The task is to find the pressure at which ZrSi3Ge2C2 (R3m) has a volume per atom of 14.3 Å³, within 0.1 Å³. I use PET-OMAD-S calculations in UPET for it. Keep in mind that the setup allows 0, 2.5, 5 and 10 GPa and nothing else.

The first run, at 0 GPa, gives 14.9 Å³.

So far the value comes out too high. I choose 2.5 GPa next because pressure lowers the volume per atom, and it gives 14.6 Å³.

The linear estimate from the last two runs puts the target at about 5.0 GPa. At 5 GPa, the closest setting I can use, the value is 14.3 Å³.

That result is close enough to 14.3 Å³, and the search ends after three runs.